Task: which of 13 crystals that contain bromine has a volume per atom of 23.30 Å³, within 0.70 Å³? We calculate the volume per atom with PBEsol in Quantum ESPRESSO 7.5, one candidate at a time.

For every candidate, the mean atomic mass is known in advance. Here it is.

<table>
<tr><th>candidate</th><th>mean atomic mass (u)</th></tr>
<tr><td>Cs2Pb2BrCl5 (Cmmm)</td><td>94</td></tr>
<tr><td>NaBr (CsCl type)</td><td>51</td></tr>
<tr><td>Sn2SbBr (P-6m2)</td><td>110</td></tr>
<tr><td>SrLi4Se2Br2 (P4/mmm)</td><td>48</td></tr>
<tr><td>Al2PBr (Pmn2_1)</td><td>41</td></tr>
<tr><td>ScP2S4Br (P4/mmm)</td><td>39</td></tr>
<tr><td>Cs2SeBrF6 (Fm-3m)</td><td>54</td></tr>
<tr><td>Cs3YBr6 (Fm-3m)</td><td>97</td></tr>
<tr><td>MnNiBr4 (P4/nbm)</td><td>72</td></tr>
<tr><td>TlBr (rock salt)</td><td>142</td></tr>
<tr><td>Li4Sb3Br3 (Cm)</td><td>63</td></tr>
<tr><td>Ba2LiBrO6 (Fm-3m)</td><td>46</td></tr>
<tr><td>NaAgBrF (R3m)</td><td>57</td></tr>
</table>

We use a trend from earlier results. In crystals that contain bromine, a higher mean atomic mass usually comes with a larger volume per atom.

We start with TlBr. Its volume per atom comes out as 34.97 Å³.

The result is too high. Next comes a crystal with a lower mean atomic mass. We take Cs3YBr6 (97 u) and get 44.90 Å³.

The result for Cs3YBr6 moved away from the target. This goes against the rule of thumb. So the mean atomic mass is not all that counts. We continue the search. To bring the value down, we move to ScP2S4Br, which has a lower mean atomic mass (39 u). Its result is 22.95 Å³.

This value is close enough to 23.30 Å³. We have found our crystal.